This entry tracks a search over share of Al replaced by In for AlSb (zinc blende). The target is a band gap of 1.1 eV within 0.1 eV, and each run uses PBEsol in Quantum ESPRESSO 7.5. Runs can be done at 0, 25, 50 and 100 % only.

At 25 %, the first calculation returns 0.8 eV.
This falls short of the target, but a single result does not fix the direction, so the second calculation is placed at 0 %. It comes out at 1.1 eV.
That is within tolerance, so the search stops here.